**Choosing from crystals of space group R3m that contain sulfur by Fermi velocity**

The target is a Fermi velocity of 3.4 ×10⁵ m/s, within 0.1 ×10⁵ m/s, among 10 crystals of space group R3m that contain sulfur. Each candidate's Fermi velocity is calculated in turn with PBE in Quantum ESPRESSO. For every candidate, the mean atomic mass is known in advance:

| candidate | mean atomic mass (u) |
|---|---|
| ZrAgS2 | 66 |
| NbVCS | 47 |
| HfAgS2 | 88 |
| TiAgS2 | 55 |
| CoPdSO | 53 |
| ZrTiCS | 46 |
| NaVS2 | 35 |
| CdCuS2 | 60 |
| CdNiS2 | 59 |
| Mn2TeS | 67 |

Earlier results for crystals of space group R3m that contain sulfur show that those with a higher mean atomic mass mostly have a higher Fermi velocity. I used this to choose the candidates. For NaVS2, the first candidate, the result is 0.8 ×10⁵ m/s. Since the value is too low, the next choice is ZrAgS2, whose mean atomic mass is higher at 66 u. The result is 4.6 ×10⁵ m/s. The last two results give a linear estimate of about 56 u for the mean atomic mass. Among the remaining candidates, TiAgS2 is nearest at 55 u. It gives 3.4 ×10⁵ m/s. So this crystal is the one that was wanted, and no further candidates need to be checked.